Dependence of the volume per atom of YScAlN3 (Amm2) on pressure

The pressure required for YScAlN3 (Amm2) to have a volume per atom of 11.637 Å³, within a tolerance of 0.040 Å³, is found through a series of MACE-MPA-0 calculations in MACE 0.3.16. Calculations are available only at the settings 0, 4, 8 and 12 GPa.

A first calculation at 4 GPa yields 11.880 Å³.
It is known that pressure lowers the volume per atom. As the result so far is too high, the search moves to 12 GPa, where the value is 11.384 Å³.
By a linear estimate through the last two points, the target lies at about 7.9 GPa. The next run therefore uses 8 GPa and gives 11.616 Å³.
The result therefore matches the target of 11.637 Å³ within the tolerance, and no further runs are needed.